This brief looks for the share of Sb replaced by As at which Al3InSb4 (P-43m) has a lattice parameter a of 6.2911 Å, to within 0.0200 Å. The calculations use MACE-MPA-0 and are run with MACE. For reference, the available settings are 0, 25, 50, 75 and 100 %, and no others.

We begin at 75 %, which gives 5.9437 Å. That lies too low. To see how the value responds, a second run follows at 50 %, giving 6.0629 Å. The last two points define a straight line that meets the target at about 2 %. At 0 %, the closest available setting, the value is 6.3045 Å. With this, the target of 6.2911 Å is reached within the tolerance, and no further runs are needed.